At which biaxial strain in the (100) plane does the volume per atom of YNbO4 (I-4m2) reach 15.658 Å³, give or take 0.050 Å³? Calculations with MACE-MPA-0 in MACE can answer that. Only -1.2, 0, +1.2 and +2.4 % are available as settings for the runs.

At 0 %, the first calculation comes out at 15.347 Å³.

The value so far is too low. Since stretching a crystal usually gives it more volume, the next setting to try is +2.4 %, which gives 15.790 Å³.

A straight line through the last two runs reaches the target at about +1.7 %. The nearest available setting is +1.2 %, which gives 15.563 Å³.

No setting hits the target. The target of 15.658 Å³ lies between the results for +1.2 % and +2.4 %, two neighbouring settings, yet neither comes within the tolerance. The closest is +1.2 %, at 15.563 Å³. A straight line between the two results would reach the target at about +1.7 %.

For reference, here are all the runs, in the order they were carried out.

| strain (%) | volume per atom (Å³) |
|---|---|
| 0 | 15.347 |
| 2.4 | 15.790 |
| 1.2 | 15.563 |